The search for a specified band gap among crystals of four elements

Which of 10 crystals of four elements has a band gap of 3.10 eV, to within 0.10 eV? To answer this, the band gap is calculated for one candidate at a time, with r2SCAN in GPAW.

Earlier calculations give the formation energy for every candidate, as set out in the following table.

```
candidate             formation energy (eV/atom)
BeHgSn2As4 (I-4)                         -0.1391
TiAlMoC (P-3m1)                          -0.5399
Co3NiRuSi10 (Imm2)                       -0.3690
Cs2Pb2BrCl5 (I4/mmm)                     -1.7391
InBSbN (P3m1)                             0.0814
Mg2ZnCdS4 (C2/m)                         -1.1783
Al2CuAgTe4 (Aem2)                        -0.3932
ScAgTeS (I2_12_12_1)                     -1.0460
LaYSc2O6 (R32)                           -3.7871
Hf2SiGeO8 (Imm2)                         -2.8935
```

Earlier results for crystals of four elements show that those with a higher formation energy mostly have a smaller band gap. This guides the choice of the next candidate.

For the first candidate, LaYSc2O6, the band gap comes out at 4.56 eV. That is too high, so the next candidate is a crystal with a higher formation energy: Hf2SiGeO8, whose formation energy is -2.8935 eV/atom. It gives 3.13 eV. Hf2SiGeO8 meets the target with 3.13 eV, after two runs.